Screening crystals of two elements by minimum optical phonon frequency

Which of 12 crystals of two elements has a minimum optical phonon frequency of 23.4 cm⁻¹, within 4.0 cm⁻¹? We calculate the minimum optical phonon frequency for one candidate at a time, using r2SCAN+D3(BJ) in GPAW 26.7.0.

Below is the volume per atom of each candidate. These numbers are from earlier calculations.

<table>
<tr><th>candidate</th><th>structure</th><th>volume per atom (Å³)</th></tr>
<tr><td>SnTe2</td><td>CdI2 type</td><td>30.489</td></tr>
<tr><td>SiI3</td><td>C2/m</td><td>42.126</td></tr>
<tr><td>HfTe2</td><td>CdI2 type</td><td>30.566</td></tr>
<tr><td>HfSe2</td><td>CdI2 type</td><td>25.030</td></tr>
<tr><td>ZrTe2</td><td>CdI2 type</td><td>30.487</td></tr>
<tr><td>SiTe2</td><td>Ibam</td><td>34.347</td></tr>
<tr><td>Li2Se</td><td>antifluorite</td><td>17.526</td></tr>
<tr><td>PI3</td><td>P6_3</td><td>40.460</td></tr>
<tr><td>SnSe2</td><td>CdI2 type</td><td>26.272</td></tr>
<tr><td>AsI3</td><td>R-3</td><td>38.282</td></tr>
<tr><td>GaSe</td><td>C2/m</td><td>25.033</td></tr>
<tr><td>InS</td><td>P6_3/mmc</td><td>26.265</td></tr>
</table>

Among crystals of two elements, a larger volume per atom mostly goes with a lower minimum optical phonon frequency. This is known from earlier results. It guided my choice.

The search begins with HfSe2. Its minimum optical phonon frequency is 110.1 cm⁻¹.

Since the result is too high, we look for a larger volume per atom. SiTe2 has 34.347 Å³. Its result is 45.0 cm⁻¹.

From the last two results, a straight line suggests a volume per atom near 37.438 Å³. We take AsI3, whose volume per atom is 38.282 Å³. The result is 38.3 cm⁻¹.

That value is too high. We move to a larger volume per atom and take PI3, whose volume per atom is 40.460 Å³. The result is 29.9 cm⁻¹.

The value is too high, so the next crystal needs a larger volume per atom. We try SiI3 (42.126 Å³) and get 20.0 cm⁻¹.

That matches the target of 23.4 cm⁻¹ within the tolerance. The search ends with this crystal.